**On the biaxial strain in the (010) plane required for a given minimum direct gap of Mg3Zn5O8 (Imm2)**

The task is to find the biaxial strain in the (010) plane at which the minimum direct gap of Mg3Zn5O8 (Imm2) reaches 1.66 eV, within 0.01 eV. This is answered by calculations with PBE in GPAW 26.7.0. A run may be performed at each of the settings -0.75, 0, +0.75 and +1.5 %, but at no other setting.

The first run, at +0.75 %, gives 1.61 eV. As the value falls short of the target and one point gives no direction, a second calculation is carried out at −0.75 %. It yields 1.69 eV. Drawing a straight line through the last two points puts the target near −0.19 %. The next run is therefore made at 0 %, the nearest available setting, and gives 1.66 eV. This lies within the tolerance of the target value, and no further runs are needed.